Among 12 crystals that contain germanium, which one has a maximum zone-centre phonon frequency without LO shift close to 800.6 cm⁻¹? We accept anything within 20.0 cm⁻¹. Each run is a MACE-MPA-0 calculation in MACE. Before any run, we have the mean atomic mass of each candidate. It is listed below.

```
candidate,mean atomic mass (u)
TiGe2SnO6 (Fm-3m),40.8
HfTi2Ge3O9 (P4/mmm),42.4
Ge5Te2SeS2 (I4mm),76.1
NbWSi3Ge (Cm),72.3
TaNi6SiGe (P-6),70.4
Si14GeC (P-42m),29.9
Si5Ge6Pb (Cm),65.3
PbGeO3 (R32),65.6
KGe2BiO6 (I-42m),48.9
YInSiGeO7 (P1),37.9
TaPt4Ge (P-6m2),172.3
Pd3Ir3Si2Ge (P-6),113.9
```

Here is a rule of thumb for crystals that contain germanium. When the mean atomic mass is higher, the maximum zone-centre phonon frequency without LO shift is mostly lower. Earlier results support this, and we use it to choose.

Take TiGe2SnO6 first. It gives 845.3 cm⁻¹.

That is too high. So we want a crystal whose mean atomic mass is higher. We take KGe2BiO6, with a mean atomic mass of 48.9 u. It gives 655.0 cm⁻¹.

The result is too low, so the next mean atomic mass should be lower. HfTi2Ge3O9 has 42.4 u. It gives 793.6 cm⁻¹.

This is close enough to 800.6 cm⁻¹. So this crystal is the one we wanted.